Goal: among 12 crystals of space group P4/mmm, find one whose Young's modulus is 175.08 GPa within 10.00 GPa. Calculations use SevenNet-0 in SevenNet, one crystal at a time. Earlier calculations provide the following values of mean nearest-neighbour distance for the candidates.

```
candidate      mean nearest-neighbour distance (Å)
Sr3HfSn2O9                                  2.2271
KYHf2O6                                     2.2039
LuScAl2O6                                   1.9847
Ca2VNiO6                                    2.0174
LiBi                                        3.1814
NiRuSi4                                     2.3926
HfTiPC                                      2.4224
Ba4ZrHfNb2O12                               2.2547
TaCo2Ru                                     2.6180
BaCaHf2O6                                   2.2330
Zr2TeN                                      2.6721
Mg6ZnSn                                     3.0603
```

In crystals of space group P4/mmm, a lower Young's modulus mostly goes with a larger mean nearest-neighbour distance, according to earlier results. This guides the search.

For LiBi, the first candidate, the Young's modulus is 24.26 GPa.

The value is below the target. We move to a smaller mean nearest-neighbour distance and try TaCo2Ru (2.6180 Å), which gives 170.13 GPa.

That matches 175.08 GPa. The search ends after two runs.